# Which of the crystals of space group P3m1 has the minimum direct gap I want?

The aim is a crystal with a minimum direct gap of 1.034 eV, within 0.100 eV, chosen from 12 crystals of space group P3m1. Candidates are calculated one by one with PBEsol in VASP.

I start from the mean nearest-neighbour distance of the candidates, which is known from earlier calculations:

```
candidate     mean nearest-neighbour distance (Å)
AlIn5As3P3                                   2.54
Mg2HgTe3                                     2.80
Mg3CdO4                                      1.99
Be3Cd3Se5S                                   2.32
Cd3SnTeSe3                                   2.70
Mg2TeSe                                      2.63
CuAgB2H8                                     1.35
LuAlO3                                       1.93
MgZn2TeS2                                    2.41
Al2InBN4                                     1.80
Be2Cd4Te3Se3                                 2.51
KLaMgH6                                      2.06
```

Among crystals of space group P3m1, a larger mean nearest-neighbour distance has mostly gone with a smaller minimum direct gap in earlier results, so I let that steer the search.

1. To begin, I calculate KLaMgH6 and obtain a minimum direct gap of 2.810 eV.
2. That is too high, so I turn to a crystal with a larger mean nearest-neighbour distance: Cd3SnTeSe3, at 2.70 Å. It gives 0.605 eV.
3. From a linear estimate based on the last two results, the target should lie near a mean nearest-neighbour distance of 2.58 Å. The closest remaining candidate is AlIn5As3P3 (2.54 Å). It gives 0.300 eV.
4. Contrary to what the rule of thumb suggests, AlIn5As3P3 is further from the target than before. The mean nearest-neighbour distance alone does not settle the matter, so I go on. Since the value lies below the target, I choose a crystal with a smaller mean nearest-neighbour distance. This is Be3Cd3Se5S (2.32 Å), which gives 1.053 eV.

That meets the target 1.034 eV within the tolerance, so the search ends with this crystal.